## Finding the pressure that gives Cd5Se2S3 (R3m) a desired mean nearest-neighbour distance

The question here is at which pressure the mean nearest-neighbour distance of Cd5Se2S3 (R3m) reaches 2.497 Å, within 0.004 Å. Calculations with PBEsol in VASP are used to answer it. Calculations are available only at the following settings: 0, 2, 4 and 8 GPa.

The search opens with a run at 0 GPa, which gives 2.546 Å. With the result too high, we can rely on a simple physical fact: pressure usually brings the atoms closer together. The setting that this suggests next is 4 GPa, and it gives 2.497 Å. The result lies within the tolerance of the target value, so no further runs are needed.